A search for surface energy among films that contain tin

Among 17 films that contain tin, which one reaches a surface energy of 1.31 J/m², within 0.06 J/m²? Calculations with SevenNet-l3i5 in SevenNet 0.13.0 go through them one at a time. Earlier calculations already give the mean nearest-neighbour distance of each candidate:

| candidate | crystal structure | film | mean nearest-neighbour distance (Å) |
|---|---|---|---|
| SnO2(101) | rutile | 5.3 Å | 2.020 |
| Ge2SnN4(010) | P2_1/m | 4.8 Å | 1.860 |
| InSn(010) | C2/m | 9.9 Å | 3.162 |
| Cd2SiSnP4(100) | I-4 | 14.4 Å | 2.372 |
| CoRu2Sn(110) | Heusler | 4.4 Å | 2.612 |
| CoCu3Sn4(10-10) | P-3m1 | 10.4 Å | 2.566 |
| MgSnAs2(11-20) | R3m | 8.7 Å | 2.588 |
| Mn2FeSn(100) | Ama2 | 6.3 Å | 2.461 |
| ThCo2Sn2(100) | P4/nmm | 8.8 Å | 2.551 |
| SnSe(110) | rock salt | 12.6 Å | 2.832 |
| Ti3Sn(0001) | P6_3/mmc | 9.4 Å | 2.817 |
| SnPbSe2(11-20) | R-3m | 17.3 Å | 2.871 |
| SiGeSnN4(010) | P2_1/m | 7.8 Å | 1.794 |
| Mg2SnS3(010) | Immm | 5.5 Å | 2.526 |
| SnPbTe2(110) | P4/mmm | 9.5 Å | 3.162 |
| BaSn(001) | Cmcm | 14.2 Å | 3.311 |
| GeSnTeSe(11-20) | R3m | 6.3 Å | 2.699 |

The choice is guided by a trend seen earlier for films that contain tin: those with a larger mean nearest-neighbour distance tend to have a lower surface energy.

The search opens with MgSnAs2(11-20), and the result is 0.40 J/m². The result is below the target. Moving to a smaller mean nearest-neighbour distance, we try Ge2SnN4(010) (1.860 Å), which gives 1.71 J/m². A linear estimate from the last two results points to a mean nearest-neighbour distance of about 2.082 Å. The closest remaining candidate is SnO2(101) (2.020 Å), which gives 1.30 J/m². This is the crystal we were looking for, found after three runs.